At which share of P replaced by N does the density of AlP (zinc blende) come to 2.590 g/cm³, within 0.040 g/cm³? The question was answered with PET-OMAD-S calculations carried out in UPET 0.3.1. Runs are available at 0, 25, 50, 75 and 100 % and at no other settings, which means the setting in question can only be one of these.

Starting at 50 %, the calculation gives 2.780 g/cm³. Since the value is too high and one run cannot indicate the direction, a second calculation is carried out at 0 %, with a result of 2.351 g/cm³.

A linear estimate from the last two results places the target near 28 %. The closest setting available is 25 %, where the value is 2.564 g/cm³. The result is within the tolerance of the target, which concludes the search.